## Search over pressure for the target volume per atom of SiO2 (P3_121)

For SiO2 (P3_121), we vary the pressure and calculate the volume per atom with PBEsol+D3(BJ) in SIESTA until it meets 10.04 Å³, within 0.09 Å³. Only the settings 0, 3, 6, 9 and 12 GPa are available for runs.

At 0 GPa, the first calculation yields 11.63 Å³. Because pressure lowers the volume per atom, a result that is too high points to 3 GPa as the next setting. That run gives 10.97 Å³.

The last two runs, joined by a straight line, point to roughly 7.2 GPa. At 6 GPa, the nearest available setting, the result is 10.48 Å³. From a linear estimate on the last two points, the target lies at about 8.7 GPa. The run at the nearest setting, 9 GPa, gives 10.09 Å³. The result matches the target of 10.04 Å³ within the tolerance, and the search stops after four runs.

The table below lists all runs described above in the order in which they were made.

<table>
<tr><th>pressure (GPa)</th><th>volume per atom (Å³)</th></tr>
<tr><td>0</td><td>11.63</td></tr>
<tr><td>3</td><td>10.97</td></tr>
<tr><td>6</td><td>10.48</td></tr>
<tr><td>9</td><td>10.09</td></tr>
</table>